# The density of BaHfAl2O6 (P4/mmm) as a function of pressure: locating a target value

At what pressure does the density of BaHfAl2O6 (P4/mmm) reach 7.437 g/cm³, to within 0.030 g/cm³? We answer this with PET-MAD-S 1.6 calculations in UPET. Since calculations could be done at 0, 5, 10 and 20 GPa only, the question must be answered among these values.

Starting at 5 GPa, we find 7.617 g/cm³. The value so far is too high. Since pressure raises the density, the next setting to try is 0 GPa, which gives 7.440 g/cm³. Since this is within the tolerance of the target value, the search is complete after two runs.